Among 15 films that contain arsenic, one with an electron affinity of 3.94 eV within 0.03 eV is sought. The calculations use r2SCAN in GPAW, one candidate at a time.

Each candidate's band gap, taken from earlier calculations, appears in the following table.

| candidate | crystal structure | film | band gap (eV) |
|---|---|---|---|
| MgSnAs2(110) | I-42d | 4.3 Å | 1.6 |
| AlGa4As5(010) | Cm | 6.0 Å | 0.6 |
| Al4SbAs2P(11-20) | P3m1 | 10.2 Å | 1.4 |
| Ti2Rh2AsP(110) | – | 8 Å, P at the surface | 0.2 |
| InAs(110) | zinc blende | 12.9 Å | 0.9 |
| AlIn2As3(010) | Imm2 | 18.9 Å | 1.1 |
| Ga3AlAs4(11-20) | P3m1 | 8.0 Å | 1.8 |
| GaAs(001) | Pa-3 | 6.9 Å | 1.6 |
| Al3AsPN(010) | Imm2 | 7.4 Å | 1.1 |
| GaIn2SbAs2(010) | Imm2 | 6.4 Å | 0.5 |
| Al3Sb2As(010) | Imm2 | 12.7 Å | 1.0 |
| ZnSiAsP(010) | Cc | 3.9 Å | 1.5 |
| Al4Sb2AsP(010) | Cm | 4.1 Å | 2.1 |
| Al3SbAs2(11-20) | P3m1 | 4.1 Å | 2.1 |
| MgCdAsCl(11-20) | P3m1 | 4.4 Å | 1.7 |

Guiding the choice is a rule from earlier results for films that contain arsenic: as band gap rises, electron affinity mostly falls. The first candidate is ZnSiAsP(010), with an electron affinity of 4.32 eV. Since the result is above the target, Al4Sb2AsP(010) is chosen next for its larger band gap of 2.1 eV. Its result is 3.61 eV. From the last two results, a straight line points to a band gap of about 1.8 eV. Closest to that is Ga3AlAs4(11-20), with 1.8 eV, which gives 3.77 eV. Since the result is too low, MgSnAs2(110) is chosen next for its smaller band gap of 1.6 eV, and it gives 4.11 eV. Next, MgCdAsCl(11-20) is chosen, since its band gap of 1.7 eV lies nearest to the 1.7 eV given by a straight line through the last two results. It gives 3.93 eV. This crystal is the one that was looked for, and the search ends here.